### Searching crystals that contain zinc for a given band gap

Here the question is which of 11 crystals that contain zinc has a band gap of 0.9 eV, within 0.1 eV. To answer it, I calculate the band gap with HSE06 in VASP, one crystal at a time. Earlier calculations give the formation energy of each candidate, listed in the table below.

```
candidate          formation energy (eV/atom)
ZnInCdCuS4 (I-4)                        -0.73
MgZnGaAgS4 (I-4)                        -0.93
ZnCu2GeSe2S2 (C2)                       -0.53
ZnSnSb2 (I-42d)                         -0.12
CsZnP (P-6m2)                           -0.45
Sc2ZnO4 (R3m)                           -3.04
Mg2Zn2SeS3 (R3m)                        -1.22
ZnGeS3 (R-3)                            -0.38
ZnAgSbO4 (I-4)                          -1.05
Zn2Hg2SeS3 (R3m)                        -0.54
ZnGaAgSe3 (Cm)                          -0.66
```

Within crystals that contain zinc, the earlier data show that a higher formation energy usually means a smaller band gap. This guides which crystal I look at next. I start with ZnAgSbO4, whose band gap comes out as 2.1 eV. The result lies above the target. Next I take ZnGeS3, with a higher formation energy of -0.38 eV/atom, and obtain 2.0 eV. Since the value is too high, I choose a crystal with a higher formation energy, namely ZnSnSb2 at -0.12 eV/atom. Its result is 0.5 eV. My three runs did not turn up the crystal I was after. Judging by the results and by the rule that steered the search, its formation energy ought to lie between -0.38 eV/atom and -0.12 eV/atom. I have no untried candidate there, so I stop. The best I found was ZnSnSb2, at 0.5 eV.